Search over biaxial strain in the (001) plane for a target volume per atom of Ni2Cu (I4/mmm)

The aim was to find the biaxial strain in the (001) plane that brings the volume per atom of Ni2Cu (I4/mmm) to 11.254 Å³, within 0.020 Å³. I calculated it with MEAM in LAMMPS 22 Jul 2025. Only the settings -1, 0, +1 and +2 % are open to calculation here.

I started at +2 %, which gives 11.365 Å³.

The current value is too high. From physics, stretching a crystal usually gives it more volume. The next setting is therefore 0 %, and there the value is 11.199 Å³.

The linear estimate from the last two runs is about +0.7 %. I used +1 %, the nearest setting available, and it gives 11.284 Å³.

Neither 0 % nor +1 % gives a result within the tolerance, although 11.254 Å³ lies between the two, and no setting lies between them. I report +1 % as the closest, at 11.284 Å³. A straight line through both results meets 11.254 Å³ at about +0.6 %.